## GaInSe2 (R3m): control of the minimum direct gap by variation of the number of layers

The number of layers at which the minimum direct gap of GaInSe2 (R3m) reaches 0.770 eV, within 0.050 eV, is determined from calculations with PBE+D3(BJ) in VASP 6.6.1. Only the settings 1, 2, 3 and 4 layers could be sampled in the runs.

At 2 layers, a value of 1.087 eV is obtained. With the value too high and the direction of change not yet known, a second setting, 3 layers, is tried. This gives 0.798 eV. The target value, 0.770 eV, is thus reached within the tolerance, and the search was stopped.